Target formation energy of ZrCl4 (P2/c): search over share of Cl replaced by Br

Sought: the share of Cl replaced by Br that gives ZrCl4 (P2/c) a formation energy of −1.899 eV/atom, within 0.020 eV/atom. All runs were made with PBE+D3(BJ) in GPAW. No settings other than 0, 37.5, 62.5, 87.5 and 100 % were considered in the calculations.

The search is started at 37.5 %, where −1.836 eV/atom is obtained.
The value is too high. Since one run does not show which way to go, a second run is made at 62.5 %. It gives −1.762 eV/atom.
A linear estimate through the last two results gives about 16 %. The closest available setting, 0 %, is used next and yields −1.951 eV/atom.
No setting met the tolerance. The target −1.899 eV/atom lies between the results for the neighbouring settings 0 % and 37.5 %, but neither result falls within the tolerance. The closest result, −1.951 eV/atom, was obtained with 0 %. A linear interpolation between the two results reaches the target at about 17 %.